A crystal with a set formation energy among crystals of space group P2_1

Candidates: 11 crystals of space group P2_1. Wanted: a formation energy of −0.462 eV/atom, tolerance 0.100 eV/atom. The formation energy is computed candidate by candidate with PBE in CP2K.

Known mean nearest-neighbour distances from earlier calculations, listed by candidate:

```
candidate	mean nearest-neighbour distance (Å)
HfSiO4	1.6821
PdPtGe2	2.6058
Co3NiSi4	2.3268
ZrTiO4	1.9941
Ni4Si3Ge	2.3057
YAlInN3	2.0164
YTaO4	2.0339
PdMoGe2	2.5675
CoNiSi2	2.3433
ZrHfO4	2.0792
TiSiO4	1.6915
```

For crystals of space group P2_1, earlier results link mean nearest-neighbour distance and formation energy. A larger mean nearest-neighbour distance mostly means a higher formation energy. The next candidate is chosen on that basis.

The search starts with ZrTiO4, which gives −3.180 eV/atom.

That is too low. Next comes a crystal with a larger mean nearest-neighbour distance: PdMoGe2, at 2.5675 Å. It gives −0.147 eV/atom.

Too high. So the next pick has a smaller mean nearest-neighbour distance. CoNiSi2, with 2.3433 Å, gives −0.456 eV/atom.

This crystal fits. The search is complete after three runs.